Locating a target effective electron mass within a set of crystals of three elements

Calculations with VASP at the r2SCAN level were carried out candidate by candidate to find which of 14 crystals of three elements has an effective electron mass of 0.42 mₑ within 0.05 mₑ. Earlier calculations provide the band gap for every candidate, as summarized below.

| candidate | structure | band gap (eV) |
|---|---|---|
| LiHF2 | R-3m | 9.242 |
| HfPN3 | Amm2 | 1.220 |
| NaAsSe2 | R3m | 0.783 |
| Li4Br3Cl | Pm-3m | 6.292 |
| KFeSe2 | C2/c | 1.054 |
| MgGeO2 | R-3m | 1.165 |
| Mg4Ta2O9 | P-3c1 | 4.792 |
| Sn4S7O | R3m | 1.279 |
| Zn2BeF6 | C222 | 5.591 |
| La3AlO6 | Cmc2_1 | 4.742 |
| AlIn3N4 | Pm | 0.742 |
| GaInN2 | Pmc2_1 | 0.844 |
| CaZnO2 | I4_1/amd | 3.010 |
| CsNaSe | half-Heusler | 1.965 |

Since earlier results for crystals of three elements show that a larger band gap mostly goes with a larger effective electron mass, the candidates are chosen with this in mind. For the first candidate, NaAsSe2, the calculation gives 0.17 mₑ. Being too low, this led us to a candidate with a larger band gap, namely Sn4S7O (1.279 eV), for which the calculation gives 0.45 mₑ. This matches the target of 0.42 mₑ within the tolerance, so this crystal is the one in question.